Our goal is a crystal with an effective electron mass of 0.34 mₑ, allowing 0.02 mₑ either way. There are 10 crystals of space group R3m that contain nitrogen to choose from, and each calculation, done with PBE in Quantum ESPRESSO, covers one of them.

Earlier calculations give the band gap for each candidate, as listed here.

| candidate | band gap (eV) |
|---|---|
| Al3GaInN5 | 1.193 |
| Sc4Al2InN7 | 0.843 |
| ZnSiN2 | 0.627 |
| LaSc2In2N5 | 0.946 |
| Y3Sc3InN7 | 0.405 |
| Sc2AlGaN4 | 0.763 |
| Y3Sc3GaN7 | 0.303 |
| Sc4In3N7 | 0.833 |
| AgNO3 | 1.751 |
| Al2GaIn2N5 | 0.765 |

This trend holds for crystals of space group R3m that contain nitrogen in earlier results: a larger band gap mostly comes with a larger effective electron mass. It helps us decide which candidate to try.

1. First up is Y3Sc3GaN7, with a result of 0.28 mₑ.
2. Since the result is too low, Y3Sc3InN7 comes next. Its band gap of 0.405 eV is larger. The calculation gives 0.33 mₑ.

The result is close enough, so the search can stop here with this crystal.